Target: a volume per atom of 13.60 Å³ for Ti3Al2Co2 (C2/m), within 0.02 Å³. Parameter: biaxial strain in the (001) plane. Method: PBEsol in Quantum ESPRESSO 7.5. Calculations are available only at the following settings: -1.5, -0.75, 0, +0.75 and +1.5 %.

The search starts at 0 %, with a result of 13.74 Å³.

So far the value is too high. It is known that stretching a crystal usually gives it more volume. The next setting is therefore -1.5 %, which gives 13.60 Å³.

This meets the target of 13.60 Å³ within the tolerance, and the search stops here.